The strain along [100] under uniaxial stress at which Zr4Cr3N7 (C2/m) reaches a given mean nearest-neighbour distance

The runs below search for the strain along [100] under uniaxial stress that gives Zr4Cr3N7 (C2/m) a mean nearest-neighbour distance of 2.103 Å, allowing 0.001 Å either way. They were done with MACE-MPA-0 in MACE 0.3.16. The data set contains runs for -3, -2, -1 and 0 %, and for no other settings.

A first run is made at 0 %. It gives 2.112 Å. So far the value is too high. It is known that stretching a crystal usually moves its atoms apart. This points to -2 % as the next setting, and the run there gives 2.096 Å.

Following a straight line through the two most recent runs, the target would be met at roughly -1.1 %. At -1 %, the nearest setting, the result is 2.104 Å. The result is within the tolerance, so the search stops here.